**How I picked one of the crystals of space group Pm-3n that contain molybdenum for its formation energy**

To find which of 12 crystals of space group Pm-3n that contain molybdenum reaches a formation energy of 0.1118 eV/atom (within 0.0100 eV/atom), I ran PBEsol in VASP 6.6.1 on one candidate after another.

Here is the volume per atom for each candidate, taken from earlier calculations:

| candidate | volume per atom (Å³) |
|---|---|
| ReMo3 | 15.31 |
| W3Mo | 15.88 |
| NbMo3 | 16.15 |
| OsMo3 | 15.11 |
| TiMo3 | 15.52 |
| PtMo3 | 15.23 |
| CoMo3 | 14.09 |
| Mo3Ge | 14.81 |
| Mo3Si | 14.37 |
| AlMo3 | 14.92 |
| GaMo3 | 14.85 |
| IrMo3 | 15.09 |

Among crystals of space group Pm-3n that contain molybdenum, a larger volume per atom has mostly gone with a higher formation energy in earlier results. I relied on that when picking candidates.

1. I started with AlMo3, which gives −0.2433 eV/atom.
2. To bring the value up, NbMo3 is chosen for its larger volume per atom (16.15 Å³). Result: 0.1262 eV/atom.
3. The straight line through the last two points hits the target around a volume per atom of 16.10 Å³. W3Mo is closest among the rest, with 15.88 Å³, and gives 0.1074 eV/atom.

This crystal is the one I was searching for.